The task is to set the biaxial strain in the (0001) plane so that the volume per atom of GaInN2 (R-3m) is 10.759 Å³, give or take 0.030 Å³. We use PBE+D3 calculations in VASP 6.6.1. Only the following settings are possible for the runs: -3, -2, -1 and 0 %.

The first run is at 0 %. It gives 11.169 Å³. The value so far is too high. We know that stretching a crystal usually gives it more volume. So the next run used −1 %. It gave 10.996 Å³. The last two runs give a linear estimate of about −2.4 %. The nearest available setting is −2 %. It gives 10.824 Å³. The last change was in the right direction. It was not enough, so we go on to −3 %. This gives 10.654 Å³. −3 % and −2 % are neighbouring settings. Their results enclose the target of 10.759 Å³. Still, both miss the tolerance. The nearer result is for −2 %, at 10.824 Å³. A straight line between them meets the target at about −2.4 %.